Here we look for the biaxial strain in the (001) plane at which the in-plane stress of Cu2S (Pn-3m) equals −0.114 GPa, within 0.010 GPa, based on PBEsol calculations in GPAW. Runs are available only at the following settings: -3, -1.5, +1.5 and +3 %.

Starting at −1.5 %, the calculation gives −0.075 GPa. So far the result is too high. It is known that more stretching needs more tensile stress, which points the search toward −3 %. That run gives −0.111 GPa. That falls within the tolerance, which completes the search in two runs.